The aim is to identify the biaxial strain in the (001) plane for which the volume per atom of Si2Ge3Sn (I-4m2) equals 25.1 Å³ to within 0.1 Å³. This is addressed by calculations with UPET at the PET-OMat-S level. Only the settings 0, +1, +2 and +3 % could be sampled in the runs.

The initial run is performed at 0 % and gives 24.4 Å³. Because stretching a crystal usually gives it more volume, and the current value is too low, the search was moved to +1 %. There, 24.6 Å³ was obtained. The straight line through the two latest values crosses the target at roughly +3.5 %. Accordingly, +3 % is chosen as the nearest available setting, and 25.2 Å³ is obtained. Since the deviation from 25.1 Å³ is within the tolerance, this setting was accepted and the search was terminated after three runs.